# The minimum direct gap across crystals that contain silicon and the search for a target value

Among 10 crystals that contain silicon, we look for a minimum direct gap of 5.040 eV, allowing a tolerance of 0.200 eV. The minimum direct gap is computed with r2SCAN in VASP, one candidate at a time. The mean atomic mass of each candidate is already known and is listed below.

```
candidate  structure  mean atomic mass (u)
Si5Ge           P31m                  35.5
HfSiSn2O8        R3m                  47.7
HfSiGe2O8         Pm                  40.0
Si3GeO8          P-4                  23.7
SiGeO4          P2/c                  27.5
Si9Ge            R3m                  32.5
Zn4SiGeO8        I-4                  35.0
Ti2SiGeO8       Immm                  27.0
Si3N4          I-43d                  20.0
Si7Ge3         I-4m2                  41.4
```

Earlier results for crystals that contain silicon show that those with a higher mean atomic mass mostly have a smaller minimum direct gap. This tendency guides the choice among the candidates.

The first candidate is HfSiGe2O8, with a minimum direct gap of 2.531 eV. The value falls short of the target, so we turn to a lower mean atomic mass and calculate Ti2SiGeO8 (27.0 u), which yields 1.629 eV. The calculation for Ti2SiGeO8 does not follow the rule of thumb, since the result moves away from the target. Other factors besides the mean atomic mass matter, so we continue. Since the result is too low, the next candidate should have a lower mean atomic mass. We choose Si3N4, with 20.0 u, and obtain 4.918 eV. This crystal matches the target of 5.040 eV within the tolerance and is the one that was looked for.